In this exercise we look for the pressure at which Si2Ge2SnC (P3m1) has a lattice parameter a of 3.137 Å, within 0.006 Å. The calculations are done with LDA in CP2K. The setting cannot be varied freely here, because results can be obtained at 0, 2, 4 and 8 GPa and at no other values.

We begin at 0 GPa and obtain 3.158 Å.
At this stage the value is too high. It is known that pressure usually shortens the lattice parameters, and so the setting 4 GPa should bring the value closer to the target. The run gives 3.109 Å.
If the last two results are joined by a straight line, the target falls at about 1.7 GPa. We calculate at 2 GPa, the available setting nearest to it, and get 3.133 Å.
That is close enough to 3.137 Å to meet the tolerance, and the search is therefore finished.